# Exercise: finding a wanted ionisation energy among films with (11-20) faces

The task is to find, among 9 films with (11-20) faces, a crystal with an ionisation energy of 5.880 eV, within 0.070 eV. The ionisation energy is computed for one candidate after another, using revPBE in SIESTA. The geometries used here come from an earlier relaxation with PBE.

Earlier calculations give the band gap of each candidate. The table below lists these values.

| candidate | crystal structure | film | band gap (eV) |
|---|---|---|---|
| NaNbO2(11-20) | P6_3/mmc | 7.4 Å | 0.2 |
| Ga2SbAs(11-20) | R3m | 4.2 Å | 1.4 |
| Al4InSb5(11-20) | R3m | 4.5 Å | 1.5 |
| YScInN3(11-20) | P3m1 | 10.1 Å | 1.1 |
| LiAlO2(11-20) | R-3m | 5.7 Å | 3.6 |
| AlGaIn2Sb4(11-20) | R3m | 6.8 Å | 0.3 |
| SiGe3(11-20) | P3m1 | 12.0 Å, H-capped | 1.1 |
| Ga3Sb2As(11-20) | P3m1 | 6.4 Å | 0.3 |
| BaCd2BiSb(11-20) | P3m1 | 9.9 Å | 0.6 |

We can use a trend found in earlier results for films with (11-20) faces. In these crystals, the ionisation energy is mostly higher where the band gap is larger. That guides our choice.

1. Step 1: calculate Al4InSb5(11-20). The result is 4.845 eV.
2. That value is too low. A larger band gap should help, so we try LiAlO2(11-20) (3.6 eV). The result is 5.857 eV.

The value matches the target within the tolerance. This crystal is the one sought, found after two runs.